## Search for a target band gap among crystals that contain germanium

We looked for a band gap of 0.672 eV, within 0.070 eV, among 12 crystals that contain germanium. One candidate at a time was calculated with PBEsol+D3(BJ) in SIESTA 5.4.2. The following table reports, for each candidate, the mean nearest-neighbour distance obtained in earlier calculations.

| candidate | structure | mean nearest-neighbour distance (Å) |
|---|---|---|
| In2SiGeO7 | Cm | 1.78 |
| GeSnO4 | Pmmm | 1.96 |
| ZnGeAs2 | I-42d | 2.43 |
| ZnGeN2 | R3m | 1.87 |
| Mg2Ge | antifluorite | 2.74 |
| SiGeSn2O8 | Pmmm | 1.91 |
| SiGe2PbN4O2 | P1 | 1.78 |
| Zn2Cu4GeSnSe8 | C2 | 2.40 |
| In2Ge2O7 | C2/m | 1.84 |
| GeSnO4 | I4_1md | 1.93 |
| GeSnO4 | Cmmm | 1.94 |
| Ge3SnO8 | Immm | 1.92 |

The search is guided by a trend seen in earlier results for crystals that contain germanium. In these, a larger mean nearest-neighbour distance is mostly accompanied by a smaller band gap.

The first calculation, for ZnGeAs2, gave 0.259 eV. The last result fell short of the target. We therefore moved to a smaller mean nearest-neighbour distance and calculated Zn2Cu4GeSnSe8 (2.40 Å), obtaining 0.000 eV. The result for Zn2Cu4GeSnSe8 moved away from the target, against the rule of thumb. So the mean nearest-neighbour distance is not all that counts. To raise the result, the next candidate needed a smaller mean nearest-neighbour distance. GeSnO4 (Pmmm), with 1.96 Å, gave 0.256 eV. The value was too low. The next candidate, SiGe2PbN4O2, has a smaller mean nearest-neighbour distance of 1.78 Å, and it gave 1.484 eV. From the last two results, a linear estimate puts the target at a mean nearest-neighbour distance of roughly 1.90 Å. Among those left, SiGeSn2O8 is nearest with 1.91 Å. It yielded 0.644 eV. It is therefore the crystal that was looked for. The search required five runs.